## Looking through films with (110) faces for the work function we are after

Here is the question. Which of these 12 films with (110) faces has a work function of 4.648 eV, within 0.050 eV? We calculate the work function one candidate at a time, with PBEsol in VASP. We start from what earlier calculations give us. That is the mean nearest-neighbour distance of every candidate, listed below.

| candidate | crystal structure | film | mean nearest-neighbour distance (Å) |
|---|---|---|---|
| Mn2AlAu(110) | Pmmm | 4.5 Å | 2.643 |
| ZnNi(110) | P4/mmm | 5.7 Å | 2.436 |
| FeNiB2(110) | Amm2 | 4.1 Å | 1.882 |
| RhO2(110) | rutile | 9.5 Å | 1.934 |
| DyMg(110) | CsCl type | 5.3 Å | 3.227 |
| CdHgPt2Pb2(110) | – | 9 Å, Hg at the surface | 2.768 |
| LiPd2Sn(110) | Heusler | 8.9 Å | 2.633 |
| TiAg(110) | P4/nmm | 6.1 Å | 2.767 |
| AlCu(110) | P4/mmm | 4.0 Å | 2.511 |
| Pd(110) | fcc | 11.0 Å | 2.679 |
| ZnCo2Sn(110) | P4/mmm | 4.3 Å | 2.486 |
| MnNi2Sb(110) | Heusler | 4.2 Å | 2.484 |

Among films with (110) faces, earlier results link the two properties. A larger mean nearest-neighbour distance mostly comes with a smaller work function. That guides the next choice.

The first candidate is DyMg(110). Its work function comes out at 3.460 eV.

Below target. We go to Mn2AlAu(110), with its smaller mean nearest-neighbour distance of 2.643 Å, and get 4.619 eV.

That is close enough to the target. This crystal is the one, and it took two runs to find.